# Finding the pressure that gives Ga3AlN4 (Pm) a target minimum direct gap

The aim is to find the pressure at which Ga3AlN4 (Pm) has a minimum direct gap of 2.68 eV (tolerance 0.03 eV). Calculations were run with PBEsol+D3 in GPAW. All structures were relaxed with PBEsol in an earlier step, and were not relaxed again for these calculations. The available settings are limited to 0, 5, 10, 15 and 20 GPa.

The search begins at 0 GPa, which yields 2.48 eV.

An undershoot at the very first run, which used the outermost setting, leaves a single direction open. Moving one step in that direction, to 5 GPa, gives 2.66 eV.

The result falls within the tolerance, which completes the search.